AlGa3O6 (Cm): finding the share of Ga replaced by In that gives the wanted formation energy

At what share of Ga replaced by In does the formation energy of AlGa3O6 (Cm) reach -2.217 eV/atom, within 0.020 eV/atom? We answer this with PBEsol calculations in the unnamed code. The calculations can be done at 0, 33.3, 66.7 and 100 %. No other settings are available.

The first try is at 66.7 %, and it gives -1.964 eV/atom.
This is above the target. One point alone shows no direction, so we add a run at 33.3 %. It gives -2.107 eV/atom.
A straight line through the last two runs reaches the target at about 8 %. The nearest available setting is 0 %. It gives -2.219 eV/atom.
The run at 0 % gives -2.219 eV/atom, which meets the target. The search took three runs.